Finding a crystal with a given Debye temperature among crystals of three elements

We want a crystal with a Debye temperature of 584 K, to within 20 K, from a list of 9 crystals of three elements. The calculations, with PBEsol in Quantum ESPRESSO 7.5, go one candidate at a time. Previous calculations have established the volume per atom of every candidate. These values are collected in the following table.

```
candidate         structure  volume per atom (Å³)
Zn3HgTe4              P-43m                 29.50
InAlN2                P-4m2                 12.74
Na4I3Cl               Pm-3m                 30.68
LiCdAs         half-Heusler                 20.26
Ca2TeS               P4/mmm                 27.01
ZnCd2Te3              I-4m2                 32.12
YCuO3      cubic perovskite                 10.42
Y3GaN4                 Cmmm                 13.33
Al3Co2Rh              P-3m1                 11.92
```

For crystals of three elements, earlier results suggest a useful rule: where the volume per atom is larger, the Debye temperature is mostly lower. This helps decide which candidate to try. The calculation for Y3GaN4, the first candidate, gives 539 K. The last result lies below the target, which calls for a smaller volume per atom. The candidate YCuO3, at 10.42 Å³, yields 570 K. This is close enough to the target of 584 K, so this crystal is the one the search was looking for, found after two runs.